Finding the pressure at which SrSnO3 (I4/mcm) reaches a target lattice parameter c

The question is at which pressure the lattice parameter c of SrSnO3 (I4/mcm) reaches 8.2200 Å, within 0.0030 Å. We answer it with LDA calculations in SIESTA 5.4.2. The available runs are at 0, 1.5, 3 and 6 GPa only.

Starting from 0 GPa, we obtain 8.2377 Å. The current value is too high, and pressure usually shortens the lattice parameters. So the next run uses 1.5 GPa. The result is 8.2191 Å. That is within the tolerance, so the search stops here.